The task was to find the number of layers at which the minimum direct gap of WTe2 (P6_3/mmc) reached 1.043 eV, within 0.004 eV. This was determined with rev-vdW-DF2 calculations in Quantum ESPRESSO. No runs could be made outside the settings 1, 2, 3 and 4 layers.

Run one was done at 3 layers and gave 1.018 eV. Too low. A further run at 1 layer was made to establish the direction and returned 1.093 eV. Since the results at 1 layer and 3 layers bracketed the target, the next run was at 2 layers, between them. This gave 1.041 eV. With 1.041 eV at 2 layers, the target was reached. The search was closed after three runs.